A search was made among 15 crystals of three elements for a Young's modulus of 277 GPa, within 10 GPa, with each candidate calculated in turn using PET-OMAD-S+D3(BJ) in UPET 0.3.1.

For each candidate, the volume per atom obtained in earlier calculations is listed in the table that follows.

| candidate | volume per atom (Å³) |
|---|---|
| Al4InP5 (R3m) | 20.84 |
| HfSnCl8 (P-1) | 25.34 |
| Si3GeO8 (R-3) | 7.58 |
| AlIn4As5 (R3m) | 26.30 |
| Mg2CdCl6 (C2/m) | 21.80 |
| GaInAs2 (Pmn2_1) | 24.55 |
| W4Te3Se5 (P3m1) | 20.31 |
| Ga4InSb5 (I-4m2) | 28.61 |
| Ga6InN7 (R3m) | 11.73 |
| YScCl6 (R3) | 26.01 |
| NaTaO3 (P4/mbm) | 11.66 |
| GaInSb2 (Ima2) | 30.37 |
| ZnCd2Se3 (Imm2) | 25.24 |
| In4As3P (Amm2) | 26.67 |
| Sc5Al2N7 (R-3m) | 10.08 |

Earlier work on crystals of three elements had shown a general tendency for a larger volume per atom to accompany a lower Young's modulus, and the search followed this tendency.

The first calculation, for Mg2CdCl6, yielded 35 GPa. The value lay below the target, so the search moved to a smaller volume per atom. For Sc5Al2N7, with 10.08 Å³, the calculation gave 389 GPa. By a linear estimate from the two latest results, the target corresponds to a volume per atom of about 13.79 Å³. The closest remaining candidate, Ga6InN7 at 11.73 Å³, yielded 228 GPa. A linear estimate based on the last two results gave a volume per atom of about 11.23 Å³. The candidate NaTaO3, with 11.66 Å³, was closest and resulted in 270 GPa. This crystal matched the target of 277 GPa, and the search ended after four runs.